# Identification of a crystal with a target mean nearest-neighbour distance among crystals of space group P-4m2

Among 12 crystals of space group P-4m2, one is to be found whose mean nearest-neighbour distance equals 1.9313 Å within a tolerance of 0.0200 Å. The candidates are calculated one after another, with PBEsol in VASP. Below, each candidate is listed together with its known mean atomic mass.

| candidate | mean atomic mass (u) |
|---|---|
| Hf3WO8 | 70.61 |
| Mn2CuAgAs2 | 71.86 |
| AlAgS2 | 49.74 |
| GaAlN2 | 31.18 |
| HfSnN2F2 | 60.53 |
| Hf2GeSnO8 | 56.36 |
| TiSiC2 | 24.99 |
| Sc2MnFeSi2 | 42.81 |
| AlBSb2 | 70.33 |
| NbAlO4 | 30.65 |
| La2CuIrSb4 | 127.58 |
| Co2BrN | 52.94 |

Earlier results for crystals of space group P-4m2 show that those with a higher mean atomic mass mostly have a larger mean nearest-neighbour distance. This is used to guide the choice of the next candidate.

The first candidate chosen is La2CuIrSb4. Its mean nearest-neighbour distance is calculated as 2.9237 Å. A value above the target calls for a crystal with a lower mean atomic mass. The choice falls on Sc2MnFeSi2 (42.81 u), which yields 2.4893 Å. Since the result exceeds the target, the next candidate should have a lower mean atomic mass. TiSiC2 is chosen (24.99 u), and 1.9368 Å is obtained. This crystal is therefore the one sought, and the search is ended.